### Locating the biaxial strain in the (001) plane at which Ag2PbO2 (C2/c) reaches a target minimum direct gap

Calculations with r2SCAN in GPAW determine the biaxial strain in the (001) plane at which Ag2PbO2 (C2/c) has a minimum direct gap of 1.775 eV, to within 0.006 eV. The available settings are limited to -4.5, -3, -1.5 and 0 %.

At 0 % the result is 1.861 eV. Run one sat at the edge of the available settings and came out too high. With one side left to search, −1.5 % is next. Result: 1.816 eV. By a linear estimate the target lies at about −2.9 %. The next run is at the nearest available setting, −3 %: 1.774 eV. The target is 1.775 eV, and this result is within tolerance. The search ends after three runs.